## Pressure as a handle on the elastic constant C12 of ZrGeO4 (I4_1/a)

The goal is an elastic constant C12 of 225.2 GPa, within 3.0 GPa, for ZrGeO4 (I4_1/a). The setting to adjust is the pressure, and each run uses PBEsol in VASP 6.6.1. Runs can only be set up at the following settings: 0, 5, 10 and 15 GPa.

A first calculation at 0 GPa yields 174.7 GPa. Since the starting setting was an extreme one and its result came out too low, the search can only move in one direction. Trying 10 GPa gives 209.3 GPa. A straight line through the last two runs reaches the target at about 14.6 GPa. The nearest available setting is 15 GPa, which gives 226.3 GPa. This result lies within the tolerance, and the search ends here.